We look for the biaxial strain in the (110) plane that brings the in-plane stress of Si (diamond) to -4.5 GPa. A deviation of 0.5 GPa is allowed. The method is spline MEAM, in LAMMPS. We can run the calculation at -3, -1.5, +1.5 and +3 % only.

Start at -1.5 %. The result is -2.5 GPa. The value so far is too high. We know that more stretching needs more tensile stress. So the next setting is -3 %. It gives -4.5 GPa. The value lies within the tolerance, so we stop.